### Searching crystals that contain gallium for a chosen Debye temperature

Out of 10 crystals that contain gallium, one with a Debye temperature of 460.95 K is sought, within 10.00 K. Each candidate is calculated in turn with PET-OMat-S in UPET.

Previous calculations provide the mean nearest-neighbour distance for all candidates:

\begin{tabular}{lrr}
\hline
candidate & structure & mean nearest-neighbour distance (Å) \\
\hline
LiGaSe2 & I-42d & 2.475 \\
Al5Ga2N7 & R3m & 1.911 \\
Ce2GaSb4As & I4mm & 3.160 \\
Ga3In2Sb3As2 & Cm & 2.629 \\
Ga5InP6 & Pmm2 & 2.397 \\
AlGa4AsP4 & Imm2 & 2.397 \\
Ga4SbAs3 & P6\_3mc & 2.519 \\
Ga2PtRu & P4/mmm & 2.637 \\
YScGaN3 & P3m1 & 2.265 \\
GaHgRe2 & P4/mmm & 2.690 \\
\hline
\end{tabular}

The search relies on a trend seen in earlier results for crystals that contain gallium. Those with a larger mean nearest-neighbour distance mostly have a lower Debye temperature.

The first calculation, for LiGaSe2, gives 245.66 K. Since the value is too low, YScGaN3 is chosen next for its smaller mean nearest-neighbour distance, 2.265 Å. It gives 450.83 K. That is too low, so the next candidate has a smaller mean nearest-neighbour distance: Al5Ga2N7, with 1.911 Å. It gives 805.25 K. Given the rule of the search and the results of three runs, the wanted mean nearest-neighbour distance should be between 1.911 Å and 2.265 Å. No candidate that has not yet been tried has a value in that span, so the search ends without a match. The best result was 450.83 K, for YScGaN3.